The in-plane stress of LaYCo4P4 (C2/m) is calculated at several values of biaxial strain in the (001) plane with SevenNet-0 in SevenNet, until it reaches -2.807 GPa to within 0.400 GPa. Calculations are available only at -2, -1, +1 and +2 %.

Starting at +1 %, the result is 1.837 GPa.

At this stage the result is too high. It is known that more stretching needs more tensile stress, so the search moved to -1 %, which gave -2.021 GPa.

The last step went the right way but not far enough, so the next run is at -2 %. It gives -4.257 GPa.

Neither -2 % nor -1 % gives a result within the tolerance, although the target, -2.807 GPa, lies between them. The closer of the pair is -1 %, at -2.021 GPa. Interpolating linearly between them gives an estimate of about -1.4 %.

Below is the full set of runs, listed in the order performed.

| strain (%) | in-plane stress (GPa) |
|---|---|
| 1 | 1.837 |
| -1 | -2.021 |
| -2 | -4.257 |